Goal: find the thickness of a film with (10-10) faces at which the electron affinity of AlN (wurtzite) reaches 2.672 eV, within 0.009 eV. Calculated with HSE06@PBE in GPAW 26.7.0. Before these runs, all structures were relaxed with r2SCAN. The available settings are 8.1, 10.8, 13.5 and 16.2 Å. Nothing in between can be run.

Initial setting 10.8 Å. Got 2.583 eV.

Too low. Probe at 16.2 Å to find the direction. It gives 2.495 eV.

Wrong direction. Next: 8.1 Å, on the other side. It gives 2.673 eV.

The result is within the tolerance. The search is finished after three runs.